**Search over thickness of a film with (100) faces for a specified mean nearest-neighbour distance of Cs2S3 (Cmc2_1)**

The aim is to find the thickness of a film with (100) faces that brings the mean nearest-neighbour distance of Cs2S3 (Cmc2_1) to 2.5636 Å, within a tolerance of 0.0030 Å. The calculations are carried out with PBE in Quantum ESPRESSO. Calculations could be carried out only at the following settings: 3.9, 7.8, 11.7 and 15.7 Å.

The first run, at 11.7 Å, gave 2.6261 Å. The value exceeds the target, and one run alone does not indicate the direction. A second run at 7.8 Å gave 2.6175 Å. The direction was correct but the step too small. Continuing to 3.9 Å gave 2.5619 Å. The result agrees with the target of 2.5636 Å within the tolerance, so no further runs are needed. The search took three runs.